Here we search among 12 crystals that contain aluminium for one with a volume per atom of 22.67 Å³, within 0.70 Å³. Each candidate is calculated in turn with PBEsol in VASP. The mean atomic mass of each candidate is already known and is listed below.

```
candidate            mean atomic mass (u)
AlGa4As5 (I-4)                      68.05
AlInAg2Te4 (I-4)                   108.49
Al2InN3 (Cmc2_1)                    35.13
La3AlFe2O9 (Cmmm)                   46.63
YAlSe3 (P6_3/mmc)                   70.56
Al2CuRu (P4mm)                      54.64
Al4As3P (Cm)                        45.46
Li4AlAgPd2 (R-3m)                   46.93
Ti2Al3C4 (P6_3/mmc)                 24.97
Al4Pt3Ir (Pm)                      110.67
Al2Ga3Sb5 (R3m)                     87.19
MnAlFe2 (Heusler)                   48.40
```

Earlier results for crystals that contain aluminium show that those with a higher mean atomic mass mostly have a larger volume per atom, and we use this to guide the choice.

The first candidate is Li4AlAgPd2, and its volume per atom comes out as 13.51 Å³. That is too low, so next comes a crystal with a higher mean atomic mass: Al2Ga3Sb5, whose mean atomic mass is 87.19 u. It gives 28.88 Å³. The straight line through the last two results meets the target at a mean atomic mass of about 70.92 u, so YAlSe3, with 70.56 u, comes next. It gives 25.13 Å³. From the last two results, a straight line reaches the target at a mean atomic mass of about 59.65 u. We take Al2CuRu (54.64 u), the nearest remaining candidate, and get 13.11 Å³. Drawing a straight line through the last two points, we expect the target at a mean atomic mass of roughly 67.30 u. AlGa4As5, with 68.05 u, is nearest among those left. Its result is 22.76 Å³. Its value matches the target of 22.67 Å³ within the tolerance, so this is the crystal the search was meant to find.